### Density of In4SbAs3 (Amm2) as a function of biaxial strain in the (001) plane

We search for the biaxial strain in the (001) plane that brings the density of In4SbAs3 (Amm2) to 5.483 g/cm³ ± 0.010 g/cm³, using PET-OMat-S in UPET. Runs are restricted to -4.5, -3, -1.5 and 0 %, with no intermediate settings possible.

At 0 %, the first calculation yields 5.333 g/cm³. The current value is too low. It is known that stretching a crystal usually lowers its density. Accordingly, −1.5 % comes next and yields 5.408 g/cm³. A linear estimate from the last two points gives about −3.0 %. The closest setting available, −3 %, gives 5.490 g/cm³. That matches the target of 5.483 g/cm³ within the tolerance, and the search stops here.

Below is a list of all runs, from first to last.

```
strain (%),density (g/cm³)
0,5.333
-1.5,5.408
-3,5.490
```